The task is to find, among 12 crystals of space group Cc, one with a mean nearest-neighbour distance of 2.00 Å, to within 0.04 Å. Each candidate needs its own PBEsol calculation in VASP. For each candidate you already know the mean atomic mass, as listed here.

| candidate | mean atomic mass (u) |
|---|---|
| GaCuTeS | 73.23 |
| BaSeS | 82.79 |
| Al2GaAs3 | 58.08 |
| TiAlWSn3 | 102.47 |
| SiO2 | 20.03 |
| Li2HgSiTeSe3 | 75.88 |
| Mg2In4SbAs | 88.07 |
| MgZn2O3 | 33.84 |
| Si2PbN4 | 45.63 |
| BaTeSe | 114.63 |
| Ag2PbTe3 | 134.29 |
| AlIn2N3 | 49.77 |

Past results for crystals of space group Cc guide the search. In these crystals a higher mean atomic mass mostly means a larger mean nearest-neighbour distance. BaTeSe comes first, with a mean nearest-neighbour distance of 2.89 Å. The value is too high. Next is Si2PbN4, whose mean atomic mass of 45.63 u is lower, and the result is 1.78 Å. A straight line through the last two results puts the target at a mean atomic mass of about 59.31 u. Of the candidates left, Al2GaAs3 comes nearest with 58.08 u, and it gives 2.46 Å. From a linear estimate, the target sits at a mean atomic mass of about 49.66 u. AlIn2N3, with 49.77 u, is the nearest candidate left and gives 1.98 Å. That matches the target of 2.00 Å, and the search ends after four runs.